Question: which of 15 films with (110) faces has an ionisation energy of 5.59 eV, within 0.10 eV? The ionisation energy is calculated with HSE06@PBE in GPAW 26.7.0, one candidate at a time. The crystal structures were relaxed beforehand with a different method, PBEsol. Below is the band gap for each candidate, taken from earlier calculations.

```json
[
  {"candidate": "GaP(110)", "crystal structure": "zinc blende", "film": "5.8 Å", "band gap (eV)": 0.99},
  {"candidate": "Sn2IF3(110)", "crystal structure": "Cmcm", "film": "4.1 Å", "band gap (eV)": 3.56},
  {"candidate": "AlGaInP3(110)", "crystal structure": "C222_1", "film": "15.9 Å", "band gap (eV)": 1.40},
  {"candidate": "In2TeS(110)", "crystal structure": "Pmn2_1", "film": "7.8 Å", "band gap (eV)": 1.28},
  {"candidate": "BPC2(110)", "crystal structure": "–", "film": "11 Å, B at the surface", "band gap (eV)": 0.81},
  {"candidate": "AlAs(110)", "crystal structure": "zinc blende", "film": "18.1 Å", "band gap (eV)": 1.57},
  {"candidate": "GaAs(110)", "crystal structure": "–", "film": "10 Å, As at the surface", "band gap (eV)": 1.37},
  {"candidate": "Rb2IBr(110)", "crystal structure": "P4/mmm", "film": "14.2 Å", "band gap (eV)": 5.02},
  {"candidate": "MgO(110)", "crystal structure": "–", "film": "10 Å, Mg at the surface", "band gap (eV)": 3.68},
  {"candidate": "NaF(110)", "crystal structure": "rock salt", "film": "13.1 Å", "band gap (eV)": 6.97},
  {"candidate": "NbGaO4(110)", "crystal structure": "C2/m", "film": "10.8 Å", "band gap (eV)": 5.38},
  {"candidate": "Cd5Se2S3(110)", "crystal structure": "–", "film": "10 Å, Se at the surface", "band gap (eV)": 2.25},
  {"candidate": "InP(110)", "crystal structure": "zinc blende", "film": "16.7 Å", "band gap (eV)": 1.65},
  {"candidate": "GaN(110)", "crystal structure": "zinc blende", "film": "6.4 Å", "band gap (eV)": 2.82},
  {"candidate": "HfSnS4(110)", "crystal structure": "Imma", "film": "10.3 Å", "band gap (eV)": 1.98}
]
```

The choice rests on earlier results for films with (110) faces. In these, the band gap and the ionisation energy mostly rise together.

The search begins with NbGaO4(110), whose ionisation energy is 8.40 eV. The result is above the target. So the next pick is BPC2(110), with a smaller band gap of 0.81 eV. It gives 5.18 eV. A straight line through the last two results puts the target at a band gap of about 1.39 eV. Of the candidates left, AlGaInP3(110) comes nearest, at 1.40 eV. It gives 5.56 eV. The result is within the tolerance. The search ends with this crystal.